Among 11 crystals that contain nitrogen, we look for an effective electron mass of 0.29 mₑ, within 0.02 mₑ, by computing one candidate at a time with r2SCAN+rVV10 in VASP.

We list the minimum direct gap of all candidates, taken from earlier calculations, in the table below.

| candidate | structure | minimum direct gap (eV) |
|---|---|---|
| GaBN2 | C2/m | 2.774 |
| AlB2N3 | C2/m | 3.416 |
| InBN2 | P-62m | 1.518 |
| LuYGaN3 | Imm2 | 2.196 |
| AlB2N3 | Fmm2 | 4.184 |
| ScB2N3 | Fmm2 | 2.515 |
| GaN | wurtzite | 2.314 |
| CuCNO | Cm | 2.803 |
| GaIn2N3 | Cmcm | 0.515 |
| InB2N3 | Fmm2 | 3.495 |
| Si3N4 | P6_3/m | 5.171 |

Among crystals that contain nitrogen, earlier results indicate that the minimum direct gap and the effective electron mass mostly rise together, with a larger minimum direct gap pointing to a larger effective electron mass. This guides the search.

The search begins with CuCNO, which yields 1.35 mₑ.

This is too high, so we turn to a crystal with a smaller minimum direct gap: GaIn2N3, with a minimum direct gap of 0.515 eV, gives 0.08 mₑ.

The result lies below the target, which points to InBN2 with its larger minimum direct gap of 1.518 eV. It yields 0.28 mₑ.

This makes it the crystal sought, and the search stops here.